### Matching a target density within crystals that contain selenium

Target: a density of 4.99 g/cm³, within 0.20 g/cm³. Candidates: 11 crystals that contain selenium. I calculate them one by one with SOGGA, in VASP 6.6.1.

The mean atomic mass of each candidate is already known:

<table>
<tr><th>candidate</th><th>mean atomic mass (u)</th></tr>
<tr><td>NaGaSe2 (I-42d)</td><td>62.66</td></tr>
<tr><td>Lu2SeS (P4/mmm)</td><td>115.24</td></tr>
<tr><td>AlWSe3S (Amm2)</td><td>79.97</td></tr>
<tr><td>Zn3HgSeS3 (R3m)</td><td>71.49</td></tr>
<tr><td>In3AgAs2Se2 (P-4m2)</td><td>95.01</td></tr>
<tr><td>ZnCu2GeSe4 (I-42m)</td><td>72.62</td></tr>
<tr><td>Pb3Te2Se (P-3m1)</td><td>159.30</td></tr>
<tr><td>ZnSe (zinc blende)</td><td>72.18</td></tr>
<tr><td>Ge3Te2Se (P-3m1)</td><td>92.01</td></tr>
<tr><td>Zn3BeSeS3 (R3m)</td><td>47.54</td></tr>
<tr><td>ZrSe (NiAs type)</td><td>85.10</td></tr>
</table>

My choice follows earlier results for crystals that contain selenium, in which the density is mostly higher where the mean atomic mass is higher. I start with NaGaSe2. Its density comes out at 4.07 g/cm³. That is below the target. Next is AlWSe3S, with a higher mean atomic mass of 79.97 u. Result: 6.38 g/cm³. A linear estimate gives a mean atomic mass of about 69.55 u. Among the remaining candidates, Zn3HgSeS3 is closest with 71.49 u. It gives 5.60 g/cm³. I found no match. From the results so far and the rule behind the search, the crystal I want should have a mean atomic mass between 62.66 u and 71.49 u, but none of the untried candidates falls in that range. The closest was Zn3HgSeS3, at 5.60 g/cm³.